Tuning the lattice parameter a of Co2Ge (P6_3/mmc) by pressure

This search finds the pressure that brings the lattice parameter a of Co2Ge (P6_3/mmc) to 3.9467 Å, with a tolerance of 0.0050 Å. All runs were done with rev-vdW-DF2 in CP2K. Keep in mind that the calculations are available at 0, 5, 10 and 20 GPa and at no other settings.

Starting at 20 GPa, we obtain 3.9001 Å. The current value is too low, and pressure usually shortens the lattice parameters. This points to 5 GPa as the next setting. The run gives 3.9697 Å. From a linear estimate through the last two points, the target should be reached at roughly 10.0 GPa. Running at the nearest setting, 10 GPa, gives 3.9444 Å. That result is close enough to the target, and the search ends.

The runs described above are listed here in the order in which they were carried out.

```
pressure (GPa),a (Å)
20,3.9001
5,3.9697
10,3.9444
```